This search targets a band gap of 2.319 eV, within 0.020 eV, for HfSnO3 (R-3), varying the biaxial strain in the (0001) plane. All runs use r2SCAN in GPAW 26.7.0. Prior to these calculations, the structures were relaxed with rev-vdW-DF2. Calculations are available only at the following settings: -4.5, -3, -1.5 and 0 %.

At 0 %, the first run yields 2.587 eV.

The first run used the extreme setting at one end of the available range, and its value was already too high. Only settings on one side of it could therefore bring the value down, and the next run used -3 %, which gave 2.323 eV.

The result agrees with the target of 2.319 eV within the tolerance, so no further runs were made.